The aim is to find, among 11 crystals that contain platinum, a crystal with a density of states near the Fermi level of 0.691 states/eV per atom, to within 0.040 states/eV per atom. Each candidate is calculated in turn with optB88-vdW in VASP. The table below lists the mean nearest-neighbour distance of every candidate, taken from earlier calculations.

| candidate | structure | mean nearest-neighbour distance (Å) |
|---|---|---|
| Fe2NiPt | P2/m | 2.5934 |
| Al2CuPt | P3m1 | 2.5441 |
| AlCuAgPt | Pmmm | 2.6576 |
| NiPtGe2 | Pmc2_1 | 2.4261 |
| Ni6PdPt | P4/mmm | 2.5774 |
| TiPtGe2 | Pmc2_1 | 2.5842 |
| FeNiPt2 | Pmmm | 2.6647 |
| ZnPtSn2 | P-3m1 | 2.7057 |
| PdPt3Si3Ge | Pm | 2.4540 |
| AuPt2 | I4/mmm | 2.8130 |
| AlPt3 | Cu3Au type | 2.7766 |

I rely on a trend from earlier results for crystals that contain platinum: those whose mean nearest-neighbour distance is larger mostly have a density of states near the Fermi level that is higher.

First, AuPt2: 1.339 states/eV per atom. The result is above the target. Next is AlCuAgPt, whose mean nearest-neighbour distance is smaller at 2.6576 Å. It gives 0.369 states/eV per atom. A linear estimate places the target at about 2.7092 Å in mean nearest-neighbour distance. Among the remaining crystals, ZnPtSn2 (2.7057 Å) is nearest. Its result is 0.416 states/eV per atom. Too low. I pick AlPt3, with a larger mean nearest-neighbour distance of 2.7766 Å, and get 0.716 states/eV per atom. The result is close enough to 0.691 states/eV per atom. I take this crystal as the answer.